This search examines 13 crystals of three elements for a band gap of 3.031 eV, with a tolerance of 0.200 eV. Each candidate is calculated individually with PBE+D3, using Quantum ESPRESSO. The crystal structures used in these calculations had previously been relaxed with PBE.

Known values of the mean atomic mass are listed for each candidate in the table below.

```
candidate         structure  mean atomic mass (u)
HgZnTe2                P3m1                   130
BaPI                     Cc                    98
Li2BrCl                R-3m                    32
Si2CO6                   C2                    18
AlGa2As3               Imm2                    65
Si2GeO6                  C2                    25
Mg3ZnO4                Cmmm                    25
CdSO4                Pmn2_1                    35
CsCdF3     cubic perovskite                    60
In2AsP                 P3m1                    84
MgZnO2                P-4m2                    30
CsHgF3     cubic perovskite                    78
SiGeO4                 Cmmm                    27
```

Earlier results for crystals of three elements show that those with a higher mean atomic mass mostly have a smaller band gap. This guides the choice of candidates.

In2AsP is calculated first. Its band gap is 0.000 eV. The value is below the target. A lower mean atomic mass is therefore sought, and Li2BrCl (32 u) is calculated next, giving 5.012 eV. Drawing a straight line through the two most recent results, one expects the target at a mean atomic mass of roughly 53 u. Among those left, CsCdF3 (60 u) is nearest, and its result is 3.227 eV. This result matches the target within the tolerance, so the crystal is the one being looked for. The search required three runs.